## Finding the pressure that gives Ga2O3 (corundum) a set band gap

For Ga2O3 (corundum), the pressure that gives a band gap of 2.29 eV, within 0.02 eV, is sought with PBE calculations in the unnamed code. The search is limited to runs at -2, -1, 0, 0.9, 2.1, 4.5, 9, 15, 22.5 and 30 GPa.

At 22.5 GPa, the result is 3.37 eV. Too high so far. With a single run the direction is unknown, so 4.5 GPa is tried next: 2.63 eV.

The last two runs, joined by a straight line, point to about -3.77 GPa. -2 GPa is the closest available and gives 2.30 eV. That meets the target of 2.29 eV within tolerance. The search stops here, after three runs.